Matching a required maximum zone-centre phonon frequency without LO shift among crystals that contain bromine

One at a time, candidates from 13 crystals that contain bromine are calculated with PET-OMAD-S in UPET until one shows a maximum zone-centre phonon frequency without LO shift of 508.84 cm⁻¹, within 20.00 cm⁻¹. The mean nearest-neighbour distance of every candidate is known from previous calculations and is collected in the following table.

<table>
<tr><th>candidate</th><th>mean nearest-neighbour distance (Å)</th></tr>
<tr><td>RbPbI2Br (P4/mmm)</td><td>3.27</td></tr>
<tr><td>CsRbSiI5Br (Imm2)</td><td>2.89</td></tr>
<tr><td>Na3As2PBr2 (Fmm2)</td><td>2.62</td></tr>
<tr><td>Ca6As2Br3Cl3 (P4mm)</td><td>2.85</td></tr>
<tr><td>Pt2BrN (P-4m2)</td><td>2.16</td></tr>
<tr><td>Zn2AsBr (R3m)</td><td>2.43</td></tr>
<tr><td>GaAuBrN (R3m)</td><td>2.34</td></tr>
<tr><td>Ag3SBr (R32)</td><td>2.53</td></tr>
<tr><td>Cs3LuBr6 (Fm-3m)</td><td>3.09</td></tr>
<tr><td>RbBr (rock salt)</td><td>3.42</td></tr>
<tr><td>Li4Sb3Br3 (Cm)</td><td>2.61</td></tr>
<tr><td>K2IBr (P4/mmm)</td><td>3.40</td></tr>
<tr><td>Ag2SnBr6 (Fm-3m)</td><td>2.80</td></tr>
</table>

Previous results for crystals that contain bromine show mean nearest-neighbour distance and maximum zone-centre phonon frequency without LO shift mostly moving in opposite directions, those with a larger mean nearest-neighbour distance having a lower maximum zone-centre phonon frequency without LO shift. This guides the selection. The search starts with K2IBr, which gives 128.14 cm⁻¹. This is too low, so a crystal with a smaller mean nearest-neighbour distance comes next: Na3As2PBr2, with a mean nearest-neighbour distance of 2.62 Å. It gives 631.43 cm⁻¹. The last two results, joined by a straight line, point to a mean nearest-neighbour distance of about 2.81 Å. The next candidate is Ag2SnBr6, whose mean nearest-neighbour distance of 2.80 Å comes closest, and it gives 230.06 cm⁻¹. After three runs, the search closes without a crystal of the required kind. The rule applied throughout, together with the values obtained, points to a mean nearest-neighbour distance between 2.62 Å and 2.80 Å, yet no remaining candidate lies in that range. Of the computed crystals, Na3As2PBr2 comes nearest, with 631.43 cm⁻¹.